Which of 13 crystals of space group Im-3m has a density of 10.03 g/cm³, within 0.50 g/cm³? The density is calculated with PBE in VASP, one candidate at a time. The following table gives the mean atomic mass of each candidate, known before the search.

```
candidate  mean atomic mass (u)
NaAl6                     26.41
CsW3                     171.11
Si4C                      24.87
Ca3As                     48.79
Ru4B                      83.02
Al4As                     36.57
HfB3                      52.73
Li3Au5                   125.71
K                         39.10
BeS4                      27.45
Na3TlCl4                  51.89
TlRh4                    123.20
CdF4                      37.68
```

Earlier results for crystals of space group Im-3m show that those with a higher mean atomic mass mostly have a higher density. This guides the choice of candidates.

The calculation for K comes first and yields 0.69 g/cm³.

The value is too low. The candidate TlRh4 has a higher mean atomic mass, 123.20 u, and its result is 9.90 g/cm³.

The search ends with this crystal.